**Screening crystals of space group C2/m by density**

Calculations with PBEsol in VASP are used to find which of 11 crystals of space group C2/m has a density of 15.130 g/cm³, within 0.300 g/cm³. They are made for one candidate at a time. What we know in advance is the mean atomic mass of each candidate, shown in the table below.

```json
[
  {"candidate": "Co2NiPt", "mean atomic mass (u)": 92.9},
  {"candidate": "LaScAu2O4", "mean atomic mass (u)": 80.2},
  {"candidate": "Mg2Zn2SiSnO8", "mean atomic mass (u)": 32.4},
  {"candidate": "Cd4SiSnO8", "mean atomic mass (u)": 51.7},
  {"candidate": "Rb2TeSe4", "mean atomic mass (u)": 87.8},
  {"candidate": "Ta3NbC2", "mean atomic mass (u)": 110.0},
  {"candidate": "WMo3Si8", "mean atomic mass (u)": 58.0},
  {"candidate": "Pd2RhIr", "mean atomic mass (u)": 127.0},
  {"candidate": "NbMo3", "mean atomic mass (u)": 95.2},
  {"candidate": "Sr3Ir2O7", "mean atomic mass (u)": 63.3},
  {"candidate": "Sr4TiSnO8", "mean atomic mass (u)": 46.1}
]
```

For crystals of space group C2/m, previous results indicate that the mean atomic mass and the density tend to rise together, those with a higher mean atomic mass mostly having a higher density. We use this to pick candidates.

1. We begin with LaScAu2O4 and obtain 8.222 g/cm³.
2. The value falls short, so we pick Pd2RhIr, whose mean atomic mass is higher at 127.0 u. It yields 14.959 g/cm³.

With this, the crystal that matches the target of 15.130 g/cm³ has been found.